## Matching a wanted effective electron mass within crystals of space group P3m1

Among 10 crystals of space group P3m1, I looked for one with an effective electron mass of 0.10 mₑ, within 0.02 mₑ. I calculated the effective electron mass with PBE in SIESTA 5.4.2, one candidate at a time.

For reference, this table shows the band gap of each candidate from earlier calculations.

| candidate | band gap (eV) |
|---|---|
| ZnBe3Hg2Te6 | 0.70 |
| MgZn2CdO4 | 0.61 |
| Mg2Cd2HgTe5 | 0.64 |
| Mg2Zn4SeS5 | 1.93 |
| Mg3Zn5O8 | 1.34 |
| Na2CuBr2Cl | 1.51 |
| MgZn2O3 | 1.38 |
| ZnCd3Hg2Te6 | 0.30 |
| La2YAlO6 | 2.52 |
| Mg5PbSe6 | 1.62 |

For crystals of space group P3m1, the earlier data suggest a pattern: the band gap and the effective electron mass mostly rise together. So when I needed a larger effective electron mass, I looked at candidates with a larger band gap.

For the first candidate, Mg2Zn4SeS5, I obtained 0.18 mₑ. Too high. I picked Na2CuBr2Cl next, with a smaller band gap of 1.51 eV, and obtained 0.31 mₑ. Against the rule of thumb, Na2CuBr2Cl took the value further from the target. The band gap evidently does not decide everything, but I continued the search. To bring the value down, I turned to a crystal with a smaller band gap. That was Mg3Zn5O8, at 1.34 eV, which gave 0.25 mₑ. Following a straight line through the last two results leads to a band gap of about 0.92 eV. I ran ZnBe3Hg2Te6, the nearest remaining candidate at 0.70 eV, and obtained 0.10 mₑ. The value is close enough to 0.10 mₑ, so this crystal is the one I wanted, found after four runs.